We search 14 films that contain titanium for one whose ionisation energy equals 5.9 eV within 0.1 eV. Each candidate requires a calculation with PBEsol, carried out in VASP.

The table below lists the mean nearest-neighbour distance of every candidate, taken from earlier calculations.

\begin{tabular}{lrrr}
\hline
candidate & crystal structure & film & mean nearest-neighbour distance (Å) \\
\hline
KTiSe2(11-20) & R3m & 3.7 Å & 2.7020 \\
Sr2TiSnO6(100) & I4/m & 5.6 Å & 2.0056 \\
TiCoBi(110) & half-Heusler & 10.5 Å & 2.4628 \\
TiO2(001) & – & 7 Å, Ti at the surface & 1.8659 \\
MgTi2SnO6(0001) & – & 9 Å, Sn at the surface & 1.9155 \\
Ti2CoAuGe2(100) & Pmn2\_1 & 7.6 Å & 2.4214 \\
TiMoN2O2(001) & C2/m & 18.9 Å & 1.8426 \\
TiRhAs(110) & half-Heusler & 4.1 Å & 2.3671 \\
Cs2TiBr2Cl4(110) & Imm2 & 18.0 Å & 2.6553 \\
ZrTiS4(010) & P2\_1/m & 7.3 Å & 2.3158 \\
La2MgTiO6(010) & P2\_1/c & 5.6 Å & 1.9904 \\
CaTiO3(100) & Pnma & 10.9 Å & 1.9454 \\
Ti2Rh2AsP(110) & – & 8 Å, P at the surface & 2.4206 \\
TiSiO4(100) & Cmmm & 12.5 Å & 1.7808 \\
\hline
\end{tabular}

The choice is guided by earlier results for films that contain titanium, which show that those with a larger mean nearest-neighbour distance mostly have a lower ionisation energy.

For Ti2Rh2AsP(110), taken first, the result is 4.0 eV. Since the value lies below the target, MgTi2SnO6(0001) follows, with its smaller mean nearest-neighbour distance of 1.9155 Å. It yields 5.8 eV. Since this is within the tolerance, this crystal is the one that was looked for.